Calculations with r2SCAN in GPAW were used to determine the pressure at which MnCrSe2 (P-3m1) attains a net spin moment per atom of 1.874 μB, within 0.009 μB. For the geometries, we relied on an earlier relaxation with PBE. Within this study, runs can be made at 0, 2.5, 5 and 10 GPa and at no other setting.

Starting from 0 GPa, we obtain 2.064 μB. 5 GPa was tried next, because the first run, made at the end of the range of settings, gave a value that was too high and left candidates on one side only. It gave 1.952 μB. From a straight line through the two most recent points, the target lies at roughly 8.5 GPa. At 10 GPa, the closest setting available, we obtain 1.875 μB. This lies within the tolerance, and the search for 1.874 μB ended after three runs.